### Locating the biaxial strain in the (100) plane that sets the in-plane stress of Hf2TiCrN4 (Pmm2)

We sought the biaxial strain in the (100) plane at which the in-plane stress of Hf2TiCrN4 (Pmm2) reaches 5.5 GPa, within 0.6 GPa, using SevenNet-l3i5 calculations in SevenNet. No setting other than -1.6, -0.8, +0.8 and +1.6 % is accessible to the calculations.

The initial run at -1.6 % resulted in -6.1 GPa. So far the result is too low. It is known that more stretching needs more tensile stress. The search therefore moves to +0.8 %. There the value is 2.9 GPa. A straight line through the last two runs reaches the target at about +1.49 %. The nearest available setting is +1.6 %, which gave 5.6 GPa. This lies within the tolerance of the target value. No further runs are needed.